The question was at which biaxial strain in the (001) plane the minimum direct gap of Rb2PdF6 (Fm-3m) reaches 2.136 eV, within 0.004 eV. It was answered by calculations with rev-vdW-DF2 in CP2K 2026.2. The answer has to be looked for among -3, -2, -1 and 0 %, since runs are possible at these settings only.

A first run was made at -1 % and gave 2.168 eV. Too high a value was obtained, and one run does not show which way to go. A second run at -3 % gave 2.113 eV.

A straight line through the last two runs reaches the target at about -2.2 %. The nearest available setting, -2 %, was run next and gave 2.137 eV. The target of 2.136 eV is met within the tolerance, so no further runs were needed.